A search over the biaxial strain in the (100) plane for a desired volume per atom in KHf2BiO6 (Amm2)

The question considered here is which biaxial strain in the (100) plane brings the volume per atom of KHf2BiO6 (Amm2) to 14.70 Å³, to within 0.03 Å³. It is answered by calculations in UPET 0.3.1 with PET-OMat-S. Runs were possible at -1.5, -0.75, 0, +0.75 and +1.5 % only, and the discussion below is confined to these settings.

The search begins at 0 %, where the result is 14.38 Å³.
At +1.5 %, the calculation gives 14.70 Å³. This setting was selected because the preceding value was too low and because stretching a crystal usually gives it more volume.
The result agrees with the target of 14.70 Å³ to within the tolerance, so no further runs are required.